Can one of 9 films with (11-20) faces reach an ionisation energy of 5.5 eV? A match within 0.1 eV counts. We test candidates one after another with r2SCAN, run in the unnamed code. These calculations start from structures that were already relaxed with PBE.

Earlier calculations give the band gap of each candidate. The table lists them.

```
candidate,crystal structure,film,band gap (eV)
KSbO3(11-20),R-3,8.2 Å,2.703
Y2Ni2BiSb(11-20),R3m,4.5 Å,0.436
In2SbP(11-20),P3m1,4.4 Å,1.874
GeSn(11-20),R-3m,"8.8 Å, H-capped",0.462
Cd3TeS2(11-20),P-3m1,8.0 Å,0.674
MgZn3Se2S2(11-20),P3m1,8.0 Å,2.842
AlGaPN(11-20),R3m,8.7 Å,0.400
CdPbSeS(11-20),R3m,6.3 Å,1.965
Ga3InSb4(11-20),R3m,11.2 Å,0.688
```

Among films with (11-20) faces, a larger band gap mostly goes with a higher ionisation energy, according to earlier results. The search uses this to pick the next candidate. For Ga3InSb4(11-20), the first candidate, the ionisation energy is 4.7 eV. That falls short. Next is In2SbP(11-20), whose band gap is larger at 1.874 eV. The calculation yields 5.5 eV. The result is within the tolerance of the target value. This crystal is the answer.